Target: a maximum zone-centre phonon frequency without LO shift of 136 cm⁻¹ (within 2 cm⁻¹) for K2Se (antifluorite). The pressure is varied and each setting is calculated with PBEsol in Quantum ESPRESSO 7.5. The answer is limited to the computed settings, which are 0, 1, 2 and 4 GPa.

Starting at 0 GPa, the run gives 125 cm⁻¹. A value below the target at the end of the range leaves only one direction open. The run with 1 GPa comes next and gives 137 cm⁻¹. The run at 1 GPa gives 137 cm⁻¹, which meets the target of 136 cm⁻¹.